For HfZn3Ga3 (R-3m), the lattice parameter c depends on the share of Ga replaced by Al. Runs with PBEsol in the unnamed code are used to find where it equals 13.8615 Å, within 0.0100 Å. Calculations can be run only at the settings 0, 33.3, 66.7 and 100 %.

We begin at 66.7 %. The result is 13.9439 Å.
This is too high. One run does not show which way to go, so a second run follows at 100 %. It gives 13.8635 Å.
With this result the target is met within the tolerance. In total the search took two runs.